We need the biaxial strain in the (001) plane that brings the minimum direct gap of HfGe2SnO8 (Cmm2) to 3.36 eV, within 0.01 eV. Runs are made with HSE06@PBE in GPAW. The crystal structures were relaxed beforehand with PBEsol. The calculations cover 0, +0.75, +1.5 and +2.25 %. No other settings are available.

The first run is at 0 %. It gives 3.60 eV. Too high on the first run, which used an end setting. The remaining settings all lie on one side. Next: +1.5 %. Result: 3.44 eV.

A straight line through the last two runs reaches the target at about +2.25 %. The nearest available setting is +2.25 %. It gives 3.36 eV. This is within the tolerance. The search ends after three runs.